The target is a minimum direct gap of 1.05 eV for AlAgPt3O8 (R3m), with a tolerance of 0.01 eV. The setting to be varied is the biaxial strain in the (0001) plane. All runs use PBE in SIESTA. A prior relaxation with PBEsol provided the crystal structures. The choice of setting is limited. A run can be made at -2, -1, 0, +1 and +2 % only.

The first run, at 0 %, gives 1.10 eV. The value is too high, but one run gives no direction. A further run at +2 % is needed. It yields 1.14 eV. The last two runs define a straight line. It meets the target at roughly −2.5 %. The closest setting available is −2 %, with a result of 1.01 eV. Drawing a straight line through the last two points, we expect the target near −0.8 %. The run at −1 %, the nearest setting, gives 1.05 eV. That value falls within the tolerance, and the search stops here.